Matching a target density among crystals of space group P-43m that contain selenium

To find which of 10 crystals of space group P-43m that contain selenium came to a density of 5.3 g/cm³, within 0.1 g/cm³, candidates were calculated singly in SIESTA with WC. The mean atomic mass was already known for each candidate and is listed below.

| candidate | mean atomic mass (u) |
|---|---|
| Hg4Se3S | 133.92 |
| ZnCd3Se4 | 89.81 |
| CdHg3Se4 | 128.76 |
| Cd4SeS3 | 78.10 |
| VCu3Se4 | 69.68 |
| Hg4SeS3 | 122.19 |
| TaCu3Se4 | 85.93 |
| Cd3HgSe4 | 106.71 |
| Cd4Se3S | 89.83 |
| Mg3CdSe4 | 62.65 |

In earlier results for crystals of space group P-43m that contain selenium, those with a higher mean atomic mass tended to have a higher density. Candidates were chosen with this in mind.

1. The search began with Hg4Se3S, which gave 7.7 g/cm³.
2. Since the value exceeded the target, the next candidate was TaCu3Se4, with a lower mean atomic mass of 85.93 u. Its result was 6.4 g/cm³.
3. Too high. The search moved to a lower mean atomic mass and chose Mg3CdSe4, at 62.65 u, which gave 3.8 g/cm³.
4. The straight line through the last two points reached the target at a mean atomic mass near 76.08 u. The next candidate was therefore Cd4SeS3, whose mean atomic mass is 78.10 u. It gave 5.1 g/cm³.

After four runs, the search ended without a match. The results so far and the rule that guided the search placed the mean atomic mass of the wanted crystal between 78.10 u and 85.93 u, but none of the untried candidates fell in that range. The closest result was that of Cd4SeS3, at 5.1 g/cm³.